# Identification of a crystal with a given bulk modulus from among crystals that contain arsenic

Among 13 crystals that contain arsenic, one is sought whose bulk modulus equals 67 GPa within 5 GPa. The candidates are calculated one after the other with PET-OMAD-S in UPET.

The values of mean nearest-neighbour distance from earlier calculations are collected in the following table.

| candidate | mean nearest-neighbour distance (Å) |
|---|---|
| GaAlAs2 (P4/mmm) | 2.6362 |
| PtAsN (P2_13) | 1.9897 |
| Al4AsP3 (P-4m2) | 2.3837 |
| AlGaIn2Sb2As2 (Pm) | 2.5499 |
| Ga2BSbAs2 (I-4m2) | 2.3400 |
| NaAsSe2 (R3m) | 2.7772 |
| AlIn2BSb2As2 (Amm2) | 2.4071 |
| Al4AsP3 (I-42m) | 2.3789 |
| B4AsP3 (Cm) | 1.9657 |
| Al4SbAsP2 (I-42m) | 2.4355 |
| TaNbAsP (Imm2) | 2.5360 |
| NiAs (NiAs type) | 2.4237 |
| Al5AsP4 (Imm2) | 2.3755 |

The choice is guided by earlier results for crystals that contain arsenic: where the mean nearest-neighbour distance is larger, the bulk modulus mostly takes a smaller value.

The search begins with Al4AsP3 (I-42m). Its bulk modulus is calculated to be 79 GPa. As the value exceeds the target, the next candidate should have a larger mean nearest-neighbour distance. This is Al4SbAsP2, at 2.4355 Å, which gives 69 GPa. This crystal therefore satisfies the condition, and the search ends after two runs.